Our task concerns CoPd3Si2Ge2 (Pm). We look for the pressure at which its volume per atom is 14.108 Å³, within 0.040 Å³. The calculations use r2SCAN and run in VASP 6.6.1. Keep in mind that only a few settings are available. They are 0, 3, 6 and 9 GPa.

At 0 GPa, the first calculation yields 14.580 Å³.
The current value is too high. Here the physics helps, since pressure lowers the volume per atom. The next setting is therefore 3 GPa. It gives 14.320 Å³.
From the last two runs, a linear estimate gives about 5.4 GPa. The nearest available setting is 6 GPa. It yields 14.086 Å³.
The target is reached at 6 GPa. The calculated value there is 14.086 Å³. We used three runs in total.